## Adjustment of biaxial strain in the (0001) plane toward a set mean nearest-neighbour distance for MoSe2 (P6_3/mmc)

The target was a mean nearest-neighbour distance of 2.521 Å for MoSe2 (P6_3/mmc), within 0.001 Å, reached by varying the biaxial strain in the (0001) plane. The calculations used PBE+D3(BJ) in GPAW. Runs were possible only at -1.5, -0.75, 0, +0.75 and +1.5 %.

At 0 %, the first run gave 2.526 Å.
The last value came out too high. As stretching a crystal usually moves its atoms apart, the appropriate side was clear, and -0.75 % produced 2.521 Å.
As this lay within the tolerance, the search stopped here, having used two runs.